Which biaxial strain in the (001) plane gives MgO (rock salt) an in-plane stress of -2.81 GPa? We accept any result within 0.60 GPa. To find out, we run PBEsol+D3(BJ) calculations in GPAW. Only the following settings can be chosen for a run: -1.6, -0.8, +0.8 and +1.6 %.

Let us start with +1.6 %. The result is 5.35 GPa. The current value is too high. Here the physics helps, since more stretching needs more tensile stress. The next setting is therefore +0.8 %. It gives 2.82 GPa. A straight line through the two latest points crosses the target at roughly -0.98 %. So we go to -0.8 %, the nearest setting. This gives -3.12 GPa. This result is within the tolerance. No more runs are needed.